The question addressed here is what biaxial strain in the (001) plane gives TiMoCN (Cm) a volume per atom of 10.243 Å³, allowing a deviation of 0.030 Å³. It is answered by calculations with PBEsol in VASP 6.6.1. The setting may take the values -3.6, -2.4, -1.2 and 0 % and no others.

The value obtained at 0 %, the starting point, is 10.599 Å³. So far the value is too high. It is known that stretching a crystal usually gives it more volume. The search therefore continues with -1.2 %, and the result is 10.414 Å³. Fitting a straight line to the two most recent points suggests about -2.3 %. The closest setting that can be used is -2.4 %, where the result is 10.232 Å³. This result is close enough to the target, within the stated tolerance, and the search ends at this point.